# Screening crystals that contain scandium for a target band gap

This search identifies, among 9 crystals that contain scandium, a crystal whose band gap equals 2.999 eV within 0.100 eV, calculating one candidate at a time (LDA, SIESTA). The volume per atom of each candidate is known from earlier calculations, as listed below.

| candidate | volume per atom (Å³) |
|---|---|
| Y3ScCu4 (Im-3m) | 18.2 |
| ScAgO3 (P6_3cm) | 11.9 |
| YSc2AlN4 (P1) | 11.3 |
| ScAl3O6 (R3) | 9.0 |
| Sc3Al2N5 (Immm) | 9.8 |
| ScTaNbAlO8 (Cm) | 12.4 |
| YScGaN3 (P3m1) | 11.4 |
| MgScAg2 (Heusler) | 17.7 |
| ScAg4 (I4/m) | 16.6 |

The choice is guided by earlier results for crystals that contain scandium: those with a larger volume per atom mostly have a smaller band gap.

First, YSc2AlN4 is calculated: 0.366 eV. To raise the result, the next candidate has a smaller volume per atom: ScAl3O6 at 9.0 Å³, yielding 5.134 eV. A straight line through the last two results puts the target at a volume per atom of about 10.0 Å³. Of the remaining candidates, Sc3Al2N5 (9.8 Å³) comes nearest and gives 0.433 eV. No untried candidate has a volume per atom between 9.0 Å³ and 9.8 Å³, the interval implied by the results so far and by the rule guiding the search. The search therefore ends without a match. The closest result is 5.134 eV, for ScAl3O6.